On the choice of strain along [110] under uniaxial stress for a given mean nearest-neighbour distance of Fe7Co (Im-3m)

This search seeks the strain along [110] under uniaxial stress for which Fe7Co (Im-3m) has a mean nearest-neighbour distance of 2.470 Å, with a tolerance of 0.002 Å. Each run is a MACE-MPA-0 calculation performed in MACE. Within this study, a crystal can be evaluated at -3, -2, -1 and 0 % only.

Starting at 0 %, one obtains 2.486 Å. So far the value is too high. It is known that stretching a crystal usually moves its atoms apart. The search therefore moves to −1 %, and the result is 2.474 Å. The previous step went the right way without going far enough. A run at −2 %, beyond it, yields 2.463 Å. The adjacent settings −2 % and −1 % enclose the target of 2.470 Å between their results, and no further setting lies between them. Neither result is within the tolerance. The closest result is that of −1 %, 2.474 Å, and a straight line between the two reaches the target near −1.4 %.